Among 11 crystals that contain vanadium, a crystal with a maximum atomic spin moment of 2.65 μB (tolerance 0.04 μB) is sought. Candidates are calculated one after the other with PBE+D3(BJ) using VASP. The table below lists the candidates together with their volume per atom, as obtained in earlier calculations.

```
candidate,structure,volume per atom (Å³)
ZrHfVS6,P3m1,19.896
VInTe4,P-6m2,26.874
Zr2VSe4S2,C2/m,21.601
VI2,CdI2 type,30.683
HfVSe3S,Pm,20.808
Hf3V2Se8S2,P3m1,21.550
V3WS8,Imm2,16.678
Hf3V2Te2Se8,P3m1,22.827
ZrHfV2S8,C2/m,18.796
VGaAs2I2,Cm,25.551
VPt3Se8,P-3m1,20.007
```

Earlier results for crystals that contain vanadium show that a larger volume per atom mostly goes with a larger maximum atomic spin moment. This is used to guide the choice of candidates. A first calculation is made for ZrHfVS6, giving 1.15 μB. Too low a value calls for a larger volume per atom, and VI2, with 30.683 Å³, is calculated next, yielding 2.63 μB. The crystal looked for is thus identified, its result matching the target of 2.65 μB.